Among 11 crystals of four elements, the search looks for one with a maximum zone-centre phonon frequency without LO shift of 619.5 cm⁻¹, within 20.0 cm⁻¹. Each candidate is calculated separately with PBEsol in the unnamed code. For each candidate, the bulk modulus is already known from earlier calculations:

```
candidate           bulk modulus (GPa)
Ga5SbAs2P2 (Imm2)                70.34
Ga3CuP2Te2 (P-4m2)               69.11
GaIn2As2P (Cm)                   63.36
MnAlFeAu (F-43m)                175.18
Ag2HgGeSe4 (I-42m)               56.30
Al5SbAsP3 (R3m)                  74.53
ScInCu2O4 (P-3m1)               141.86
InCuAu2Sn2 (Immm)                92.12
ZrHfMo4N6 (P312)                332.30
PtIrSiGe (Pmc2_1)               201.98
ZrMo3CN3 (Amm2)                 305.75
```

Earlier results for crystals of four elements show that those with a higher bulk modulus mostly have a higher maximum zone-centre phonon frequency without LO shift. The search uses this to choose the next candidate. The first run, for InCuAu2Sn2, yields a maximum zone-centre phonon frequency without LO shift of 166.7 cm⁻¹. With the value too low, ZrHfMo4N6 follows, with a higher bulk modulus of 332.30 GPa. It yields 607.2 cm⁻¹. This crystal meets the target of 619.5 cm⁻¹, found after two runs.